Which of 11 crystals of space group I4_1/amd has a volume per atom of 8.55 Å³, within 1.00 Å³? The volume per atom is calculated for one candidate at a time, with PBE in the unnamed code. The mean atomic mass of each candidate is already known. It is listed below.

```
candidate  mean atomic mass (u)
Y                            89
AlH2                         10
V                            51
Ti2Os                        95
SnC2                         48
RuC2                         42
Cd                          112
VSi2                         36
I                           127
Ba2Sr                       121
Pb                          207
```

In crystals of space group I4_1/amd, the mean atomic mass and the volume per atom mostly rise together, as earlier results show. Those with a higher mean atomic mass thus tend to have a larger volume per atom. This guided the search.

The search begins with Ti2Os, which gives 17.38 Å³.

The value is too high. The search moves to a lower mean atomic mass. V, with 51 u, gives 13.99 Å³.

The result is too high. The next crystal, RuC2, has a lower mean atomic mass of 42 u. It yields 8.59 Å³.

The crystal meets the condition. The search took three runs.